We wanted to find the biaxial strain in the (0001) plane at which WS2 (P6_3/mmc) had a volume per atom of 18.115 Å³, give or take 0.050 Å³. For that we ran PBE+D3(BJ) in GPAW. Only the settings 0, +1.2, +2.4 and +3.6 % are admissible for the calculations.

To begin with we ran at 0 %, and the result was 17.399 Å³. Since stretching a crystal usually gives it more volume, and our value was too low, we went to +1.2 % next. It came out at 17.749 Å³.

From the last two runs, a linear estimate gave about +2.5 %. We could not run exactly there, so we took +2.4 % and got 18.105 Å³. That was within the tolerance, so we stopped there.